We search 8 crystals that contain zirconium for a melting point of 2431 K within 40 K, calculating each candidate separately with r2SCAN in VASP. Melting was simulated with a machine-learned potential, and the result corrected to r2SCAN. Earlier calculations supply these values of the formation energy for the candidates:

```
candidate    structure  formation energy (eV/atom)
Zr2Ni           I4/mcm                      −0.318
ZrNi              Cmcm                      −0.467
ZrZn2      cubic Laves                      −0.323
ZrAl              Cmcm                      −0.529
ZrRu         CsCl type                      −0.737
ZrPt              Cmcm                      −1.225
ZrSi              Cmcm                      −0.983
ZrGa3           I4/mmm                      −0.525
```

For crystals that contain zirconium, earlier results link a higher formation energy to a lower melting point in most cases, and the choice of the next candidate follows this trend. The search begins with ZrZn2, which gives 1375 K. That is too low, so the next candidate has a lower formation energy: ZrSi, at −0.983 eV/atom. It gives 2507 K. That is too high, so the next candidate has a higher formation energy: ZrRu, at −0.737 eV/atom. It gives 2422 K. With this result inside the tolerance, the search is complete.